Using PET-OMat-S in UPET 0.3.1, the change in volume per atom is calculated for candidates from 11 scandium-doped crystals that contain oxygen in turn until one lies within 0.20 % of −1.38 %. For each candidate, the distance to the site's neighbours from earlier calculations is given below.

```
candidate  crystal structure                      defect  mean distance to neighbours (Å)
Sr2HfCrO6              Fm-3m  Sc-doped, cell of 40 atoms                            2.039
KLaHf2O6               I-42m  Sc-doped, cell of 40 atoms                            2.088
CrO2                P4_2/mnm  Sc-doped, cell of 24 atoms                            2.066
Zr4H7O                 P-43m  Sc-doped, cell of 24 atoms                            2.114
CaAl2O4               P2_1/m  Sc-doped, cell of 28 atoms                            2.371
SnSO                   P2_13  Sc-doped, cell of 24 atoms                            2.106
Sr3V2O8                 R-3m  Sc-doped, cell of 52 atoms                            2.223
Ba2ZrHfO6             P4/mmm  Sc-doped, cell of 40 atoms                            2.138
AlGaAg2O4              P-3m1  Sc-doped, cell of 32 atoms                            2.096
MgAlInO4                 R3m  Sc-doped, cell of 28 atoms                            2.013
BaSn2PbO6              I-42m  Sc-doped, cell of 30 atoms                            2.118
```

The candidates are scandium-doped crystals that contain oxygen. For such scandium-doped crystals that contain oxygen, earlier results link a larger distance to the site's neighbours with a smaller change in volume per atom in most cases. The choice relies on this link.

Starting with Sc-doped Zr4H7O, the result is −0.35 %.

To bring the value down, Sc-doped BaSn2PbO6 is calculated next, with a larger distance to the site's neighbours of 2.118 Å. It yields −0.16 %.

The value for Sc-doped BaSn2PbO6 went the wrong way, which shows that distance to the site's neighbours does not fully determine the result. The search continues. To bring the value down, Sc-doped Ba2ZrHfO6 is calculated next, with a larger distance to the site's neighbours of 2.138 Å. It yields 0.11 %.

The rule of thumb fails for Sc-doped Ba2ZrHfO6, whose result lies further from the target. The distance to the site's neighbours is thus not decisive on its own, and further candidates are calculated. Since the value is above the target, a crystal with a larger distance to the site's neighbours is chosen next. This is Sc-doped Sr3V2O8 (2.223 Å), which gives −1.48 %.

The value falls inside the tolerance. This is the crystal the search was for.